## Si2Ge3SnN8 (Pm): finding the shear strain between [010] and [001] that gives the wanted effective hole mass

I want to know at which shear strain between [010] and [001] the effective hole mass of Si2Ge3SnN8 (Pm) reaches 1.469 mₑ, within 0.006 mₑ. I answer this with PBE calculations in VASP. The available runs cover 0, +1.5, +3 and +4.5 % and nothing in between.

Starting at 0 %, I obtain 1.594 mₑ.

My first run used a setting at one end of the available range, and the value came out too high. That left only the settings on one side. I ran +1.5 % next, and it gave 1.580 mₑ.

The value moved toward the target but not enough, so I try +4.5 %, further along. It gives 1.470 mₑ.

This result meets the target within the tolerance, and three runs were enough.